Among 11 crystals that contain titanium, the one with an elastic constant C44 of 65 GPa, within 4 GPa, is sought. The elastic constant C44 is calculated for one candidate at a time with PET-OMat-S in UPET. Values of formation energy from earlier calculations are given below for all candidates.

| candidate | formation energy (eV/atom) |
|---|---|
| Ti2TaCrC2 (P6_3/mmc) | -0.4766 |
| TiCo3Rh3Mo (P4mm) | -0.2983 |
| TiAl4Co (R-3m) | -0.0441 |
| TiB2 (P6/mmm) | -1.0408 |
| Hf2Ti4C5 (R-3m) | -0.7035 |
| Hf2Ti2CN3 (R3m) | -1.5841 |
| TiAlCoNi (P4mm) | -0.5217 |
| Ti2NbN3 (I4/mmm) | -1.4797 |
| TiCuAgW (P4mm) | 0.2280 |
| TiMn2Mo (Heusler) | -0.2334 |
| Ti4ZnGaC2 (P-6m2) | -0.6934 |

Candidates were chosen with reference to earlier results for crystals that contain titanium, which show that a higher formation energy mostly goes with a lower elastic constant C44.

The first candidate is TiMn2Mo, for which an elastic constant C44 of 79 GPa is obtained.

Since the value is too high, the search moves to a higher formation energy. For TiAl4Co, with -0.0441 eV/atom, 82 GPa is obtained.

Against the expected tendency, TiAl4Co gives a value further from the target, so the formation energy cannot be the sole criterion. Further calculations are performed. A crystal with a higher formation energy is required because the result lies above the target. TiCuAgW, with a formation energy of 0.2280 eV/atom, is calculated next and gives 65 GPa.

With 65 GPa, the value for TiCuAgW lies within the tolerance of the target of 65 GPa, and the search is concluded.